The following runs, performed with MACE-MPA-0 in MACE 0.3.16, seek the biaxial strain in the (001) plane that brings the density of Ga2FeTe4 (P-42m) to 5.32 g/cm³, with a tolerance of 0.01 g/cm³. Calculations are available only at the following settings: -1, 0, +1 and +2 %.

The first run, at 0 %, gives 5.36 g/cm³. So far the result is too high. It is known that stretching a crystal usually lowers its density. The search therefore moves to +1 %, which yields 5.32 g/cm³. The result is within the tolerance, so no further run is needed. In total, two runs were made.